Finding the thickness of a film with (110) faces at which GaP (zinc blende) reaches the wanted ionisation energy

Using PBEsol in Quantum ESPRESSO, we search for the thickness of a film with (110) faces at which the ionisation energy of GaP (zinc blende) equals 5.58 eV within 0.01 eV. Only the settings 3.8, 5.8, 7.7 and 9.6 Å are available for runs.

Starting at 5.8 Å gives 5.39 eV. The value is too low, but a single run cannot tell which way to move. At 7.7 Å we get 5.36 eV. The last step went the wrong way, so the next run is at 3.8 Å, on the other side. It gives 5.58 eV. The target, 5.58 eV, is met within tolerance. Search complete.